Adjusting the biaxial strain in the (100) plane to set the density of CuAgO (Cmcm)

The task here is to find the biaxial strain in the (100) plane at which the density of CuAgO (Cmcm) comes to 7.948 g/cm³, within 0.020 g/cm³. We answer it by calculation with PBEsol in VASP. For this question the available settings are -3, -1.5, 0, +1.5 and +3 %, and the answer must be drawn from among them.

A first calculation at 0 % yields 7.833 g/cm³.

The value so far is too low. Since stretching a crystal usually lowers its density, the next setting lies on the side that corrects this, and it is -1.5 %. It gives 7.952 g/cm³.

The target of 7.948 g/cm³ is thus met within the tolerance, and the search ends.

Exactly 7.948 g/cm³ would lie, by interpolation between the runs, at about -1.45 %.